**Finding the pressure that brings MgGeBiP (R3m) to a chosen lattice parameter a**

We look for the pressure that brings the lattice parameter a of MgGeBiP (R3m) to 3.483 Å, within 0.009 Å, using PET-MAD-S 1.6 calculations in UPET 0.3.1. We can compute the crystal only at 0, 2, 4 and 8 GPa.

A first calculation at 0 GPa yields 3.592 Å. So far the result is too high, and physics points the way: pressure usually shortens the lattice parameters. The search therefore tries 2 GPa and obtains 3.530 Å.

Drawing a straight line through the two latest points puts the target near 3.5 GPa. At 4 GPa, the nearest setting we can use, the value is 3.481 Å. The value falls inside the tolerance around the target, which ends the search after three runs.